The uniaxial stress of Al5CoNi2Pt2 (C2/m) should come to 1.4 GPa, within 0.2 GPa. Calculations in VASP with PBEsol show at which strain along [010] under uniaxial stress this happens. Runs are possible only at -1.6, -0.8, +0.8 and +1.6 %.

At -0.8 %, the first result is -1.1 GPa. With the value too low, the search turns to +1.6 %, because more stretching needs more tensile stress. The run gives 2.7 GPa. A linear estimate places the target at about +0.78 %. Since +0.8 % is the nearest available setting, the next run uses it and gives 1.3 GPa. The value falls within the tolerance. No further run is needed.

This table collects the runs described above and keeps their original order.

```
strain (%),uniaxial stress (GPa)
-0.8,-1.1
1.6,2.7
0.8,1.3
```